## The density of states near the Fermi level of crystals of space group Immm that contain ruthenium: a search for a target value

The task is to find, among 12 crystals of space group Immm that contain ruthenium, one whose density of states near the Fermi level equals 0.93 states/eV per atom within 0.03 states/eV per atom. Calculations with r2SCAN in the unnamed code are done one candidate at a time.

The table gives the mean atomic mass of each candidate. These values are known in advance.

```
candidate  mean atomic mass (u)
Ga3RuC4                   44.79
NiRu2Si6                  47.70
Li3RuC4                   21.24
Mg3RuC4                   27.75
Sc3RuC4                   35.50
Rh2Ru                    102.30
Co2RuSi6                  43.05
PtRu2                    132.41
AlRu3                     82.55
TaNbCoRu5                104.77
IrRu2                    131.45
Cu2Ru                     76.05
```

We draw on earlier results for crystals of space group Immm that contain ruthenium. In these, a higher mean atomic mass usually comes with a higher density of states near the Fermi level. The search is guided accordingly.

The first candidate is AlRu3. Its density of states near the Fermi level comes out as 0.89 states/eV per atom. The result lies below the target. We therefore turn to a crystal with a higher mean atomic mass: Rh2Ru, at 102.30 u. Its value is 0.90 states/eV per atom. This crystal meets the requirement, and the search ends.